# The strain along [110] under uniaxial stress required for a chosen transverse strain in CdS (zinc blende)

Target: a transverse strain of 0.759 % for CdS (zinc blende), give or take 0.070 %. The setting to find is the strain along [110] under uniaxial stress. Calculations are done with r2SCAN in VASP 6.6.1. The available settings are -2, -1, +1 and +2 %. There are no runs at any other setting.

We start at +2 %. That gives -0.750 %. The value so far is too low. Since a crystal that is stretched in one direction usually shrinks across it, the next setting to try is -1 %, on the side that this points to. It gives 0.363 %. On a straight line through the last two results, the target sits at about -2.1 %. At -2 %, the nearest setting, we get 0.721 %. That is close enough to 0.759 %, within the tolerance, so the search ends after three runs.